Finding a crystal with a set electron affinity among films with (11-20) faces

Here the question was which of 10 films with (11-20) faces reaches an electron affinity of 2.8 eV, to within 0.1 eV. The candidates were done one after another with PBEsol in SIESTA. From earlier calculations, the band gap of each candidate is already known:

```
candidate          crystal structure             film  band gap (eV)
YAlO3(11-20)                    P3m1            6.6 Å           3.90
Ga2InSbAs2(11-20)               P3m1            6.4 Å           0.30
GaInSbAs(11-20)                 P3m1            6.4 Å           0.70
ScZnInO4(11-20)                  R3m            8.5 Å           1.94
TaAgO3(11-20)                   R-3c            8.2 Å           1.79
Si2Ge3Sn(11-20)                 P3m1  4.1 Å, H-capped           2.07
CdHgTeS(11-20)                  P3m1            4.4 Å           2.14
GaAlAs2(11-20)                   R3m            4.0 Å           1.74
InAgO2(11-20)                   R-3m            6.6 Å           0.60
YTeF(11-20)                     R-3m            8.2 Å           1.04
```

Among films with (11-20) faces, a larger band gap has mostly gone with a smaller electron affinity in earlier results. I used that to guide the choice.

1. I started with GaAlAs2(11-20), which gives 3.6 eV.
2. That is too high, so the next candidate should have a larger band gap: Si2Ge3Sn(11-20), with a band gap of 2.07 eV. It gives 2.8 eV.

This crystal is the answer, since its result is within the tolerance of the target.